# Tuning the uniaxial stress of SiC (R3m) by strain along [1-100] under uniaxial stress

The question is which strain along [1-100] under uniaxial stress gives SiC (R3m) a uniaxial stress of -5.913 GPa, allowing a deviation of 0.800 GPa. I answer it with VASP 6.6.1, at the PBEsol level. I can only run calculations at the following settings: -1.6, -0.8, +0.8 and +1.6 %.

The first run, at +1.6 %, gives 7.307 GPa. With the value too high at this point, I use the fact that more stretching needs more tensile stress. Accordingly I run -0.8 % next, which gives -3.751 GPa. A linear estimate from the last two runs puts the target near -1.27 %. I run at -1.6 %, the closest available setting, and get -7.556 GPa. No available setting meets the target. The neighbouring settings -1.6 % and -0.8 % give results on either side of -5.913 GPa, and neither is close enough. I report -1.6 % as the closest, with -7.556 GPa, and estimate by linear interpolation that the target would be reached at about -1.25 %.

The table below gathers every run from this entry, in the order I carried them out.

```
strain (%)  uniaxial stress (GPa)
1.6                         7.307
-0.8                       -3.751
-1.6                       -7.556
```